Calculations with PBE in the unnamed plane-wave code, made for one candidate at a time, are to find which of 11 crystals that contain aluminium has an elastic constant C11 of 152 GPa, within 10 GPa. From earlier calculations, the volumes per atom of the candidates are as follows.

```
candidate,structure,volume per atom (Å³)
Al2CoPt,Heusler,13.3
Mg6Zn2AlN,P4/mmm,21.7
ScAl3Ga2N6,P3m1,11.7
Al2Ga2AsP3,R3m,21.5
Al2GaSb2As,P3m1,27.8
Sc2AlN3,R3,12.6
Sr4TaNbAl2O12,I4/mmm,12.3
ScAlGa2O6,R3,10.1
AlGaIn2O6,P-6m2,11.6
Al2SbAs,P3m1,26.7
LaAl3O6,R3,10.3
```

Since earlier results for crystals that contain aluminium mostly pair a larger volume per atom with a lower elastic constant C11, the candidates are chosen accordingly.

The first candidate is Al2CoPt, whose elastic constant C11 comes out as 242 GPa. Too high a result calls for a larger volume per atom. The choice falls on Al2Ga2AsP3, whose volume per atom is 21.5 Å³, and it gives 147 GPa. This crystal meets the target, and the search ends after two runs.